This section follows a search for the biaxial strain in the (001) plane that brings the volume per atom of TaW3N4 (Amm2) to 10.330 Å³, with a tolerance of 0.020 Å³, based on r2SCAN runs in VASP. Runs are available at -1, 0, +1 and +2 % and at no other settings, which means the setting in question can only be one of these.

The first run, at +2 %, gives 10.595 Å³. It is known that stretching a crystal usually gives it more volume. With the current value too high, this pointed the search toward +1 %, and the run there gave 10.455 Å³. Drawing a straight line through the two most recent points puts the target at roughly +0.1 %, and the run at 0 %, the nearest available setting, yields 10.320 Å³. The result is within the tolerance of the target, which concludes the search.